I ran optB88-vdW in CP2K to find the shear strain between [110] and [001] at which AlSb (zinc blende) reaches a minimum direct gap of 1.320 eV. The tolerance was 0.005 eV. At the moment the only settings I can compute are 0, +0.75, +1.5 and +2.25 %.

At 0 %, the first result is 1.379 eV. My first run sat at the very end of the available settings. Its value came out too high. So the search can only move in one direction. I ran +1.5 % next. The result is 1.318 eV. That is close enough to the target of 1.320 eV, and I stopped there.